### Finding the pressure that gives TaReMo2S8 (P2/m) a chosen lattice parameter c

For TaReMo2S8 (P2/m), we look for the pressure at which the lattice parameter c comes to 11.707 Å, within 0.020 Å. Each run is a calculation with r2SCAN+D3(BJ) in VASP. Calculations are available only at the following settings: 0, 1.5, 3 and 4.5 GPa.

We start at 0 GPa and obtain 12.135 Å. The value so far is too high. Since pressure usually shortens the lattice parameters, the next setting should lie on the side this indicates, so we try 1.5 GPa. It gives 11.943 Å. From a straight line through the two most recent results, the target lies at about 3.3 GPa. So the next run is at 3 GPa, the nearest available setting. It gives 11.805 Å. Taking the last two runs and joining them with a straight line, we expect the target at roughly 4.1 GPa. The closest available setting, 4.5 GPa, gives 11.697 Å. That is close enough to 11.707 Å, and the search stops after four runs.